Calculations with r2SCAN in VASP 6.6.1 are used to determine the biaxial strain in the (111) plane at which SrS (rock salt) attains a band gap of 2.873 eV, to within 0.006 eV. At our disposal are runs at the settings 0, +1.5, +3 and +4.5 % and at no others, and it is within this set that the answer has to be found.

The search opens with a run at +4.5 %, which gives 2.788 eV. The search began at an end of the available settings, where the result proved too low. With every remaining option on the opposite side, the natural next step was +1.5 %, and it produced 2.870 eV. This meets the target 2.873 eV within the tolerance, which concludes the search after two runs.